Among 10 elemental crystals, one with an elastic constant C11 of 159.8 GPa within 10.0 GPa is sought. PET-MAD-S 1.6 calculations in UPET, one candidate at a time. Each candidate's mean nearest-neighbour distance is already known from earlier calculations:

```
candidate,mean nearest-neighbour distance (Å)
Lu (fcc),3.42
Mg (bcc),3.08
As (Pm-3m),2.71
Ti (P6/mmm),2.71
Cd (I4/mmm),2.87
Re (fcc),2.75
Bi (bcc),3.43
Pd (bcc),2.69
Cr (bcc),2.46
Cu (hcp),2.53
```

For elemental crystals, earlier results link a larger mean nearest-neighbour distance mostly to a lower elastic constant C11. The choice of candidates follows this.

Candidate 1 is Lu, with an elastic constant C11 of 50.8 GPa. Since the target is undershot, the next candidate is Mg, whose mean nearest-neighbour distance is smaller at 3.08 Å, and it returns 40.9 GPa. Against the rule of thumb, the result for Mg moved away from the target. Mean nearest-neighbour distance alone does not decide it. Search continues. Since the target is undershot, the next candidate is Cd, whose mean nearest-neighbour distance is smaller at 2.87 Å, and it returns 41.1 GPa. Since the result falls short, the next pick has a smaller mean nearest-neighbour distance: Pd at 2.69 Å, yielding 157.8 GPa. Match found after four runs: this crystal meets 159.8 GPa within tolerance.